# Search for the strain along [100] under uniaxial stress at which Ga4InP5 (Imm2) reaches a given volume per atom

For Ga4InP5 (Imm2), the strain along [100] under uniaxial stress is varied until the volume per atom comes to 23.12 Å³ within 0.02 Å³. Runs use tblite 0.8.0 with GFN1-xTB. Calculations can be run at 0, +1.5, +3 and +4.5 % and at no other settings.

A first run at 0 % yields 22.96 Å³.

The value is too low, and stretching a crystal usually gives it more volume. The next setting is therefore +1.5 %, with a result of 23.12 Å³. This is within the tolerance, so the search ends.